To find which of 17 crystals that contain oxygen has a volume per atom of 14.97 Å³ within 0.30 Å³, I calculated the candidates one by one using SevenNet 0.13.0 at the SevenNet-0 level.

The following table gives the known mean atomic mass for every candidate.

| candidate | mean atomic mass (u) |
|---|---|
| Li2TaPO6 (R-3) | 32 |
| Ba2IrBiO6 (Fm-3m) | 77 |
| SrYCuAgO5 (P4mm) | 48 |
| SrPbO3 (Cmcm) | 69 |
| Sr2I2O (Cmmm) | 89 |
| LaLuCu2O4 (C2/m) | 63 |
| BaHfTi2O6 (I-42m) | 51 |
| Hf3SnO8 (C2/m) | 65 |
| RbYO2 (R-3m) | 52 |
| MgZnSn4O10 (Amm2) | 45 |
| LaGaO3 (Pnma) | 51 |
| Hf3SnO8 (Amm2) | 65 |
| Mg5ZnO6 (Cmmm) | 24 |
| SrLi2MgP2O8 (P-3) | 23 |
| CaSO4 (Cmcm) | 23 |
| KBaZrNbO6 (F-43m) | 46 |
| SrMgHf2O6 (I-42m) | 56 |

Earlier results show a tendency among crystals that contain oxygen: a higher mean atomic mass mostly goes with a larger volume per atom. This served as a guide for the choice.

I began with Hf3SnO8 (C2/m), which gave 12.70 Å³. The value was too low. Ba2IrBiO6 has a higher mean atomic mass (77 u) and gave 15.88 Å³. A straight line through the last two results put the target at a mean atomic mass of about 74 u. Of the remaining candidates, SrPbO3 came nearest (69 u) and gave 15.10 Å³. Its value matches the target of 14.97 Å³ within the tolerance, so this is the crystal I was looking for.